Picking a crystal by its volume per atom from crystals that contain zinc

The task: among 14 crystals that contain zinc, find one with a volume per atom of 28.3 Å³, within 0.7 Å³. Each candidate takes an optB88-vdW calculation in SIESTA 5.4.2, run one after another. For guidance we use the mean atomic mass, which is known for all candidates:

| candidate | structure | mean atomic mass (u) |
|---|---|---|
| TiZn3 | Cu3Au type | 61.0 |
| Zn6Se5S | R3 | 68.3 |
| ZnCd3S4 | Cm | 66.4 |
| MgZnHF3 | Cmcm | 24.6 |
| ZnCdTe2 | P-4m2 | 108.2 |
| LiYZn4Ge4 | P4mm | 64.8 |
| Na2Zn | I4/mcm | 37.1 |
| La2Zn3Pt3 | Amm2 | 132.4 |
| Zn2GaCuTe4 | I-42m | 96.8 |
| MgZnO2 | P3m1 | 30.4 |
| Mg14ZnSb | P-6m2 | 33.0 |
| BaSrZn2S2O2 | Amm2 | 56.5 |
| Na6ZnSn2 | C2/m | 49.0 |
| Mg3ZnS4 | P-43m | 33.3 |

For crystals that contain zinc, earlier results suggest that the volume per atom is mostly larger when the mean atomic mass is higher. We let this guide the search. The first candidate is Zn6Se5S, with a volume per atom of 23.4 Å³. The result is below the target, so we move to a higher mean atomic mass. The crystal Zn2GaCuTe4, at 96.8 u, gives 28.8 Å³. This crystal meets the target within the tolerance, and the search ends after two runs.